At what biaxial strain in the (001) plane does MnFe2Ni9 (P4/mmm) reach an in-plane stress of 2.45 GPa, to within 0.30 GPa? Calculations with MEAM in LAMMPS 22 Jul 2025 can settle this. For this one, runs can be done at -1, -0.5, +0.5 and +1 % and nowhere in between.

At -1 % the result is -2.75 GPa. The value so far is too low. Since more stretching needs more tensile stress, the next setting to try is -0.5 %, and that gives -1.34 GPa. From the last two results, a straight line hits the target at roughly +0.84 %. The nearest setting, +1 %, gives 2.50 GPa. The result is within the tolerance around the target, which ends the search after three runs.

Here is the full list of runs, in the order I ran them:

| strain (%) | in-plane stress (GPa) |
|---|---|
| -1 | -2.75 |
| -0.5 | -1.34 |
| 1 | 2.50 |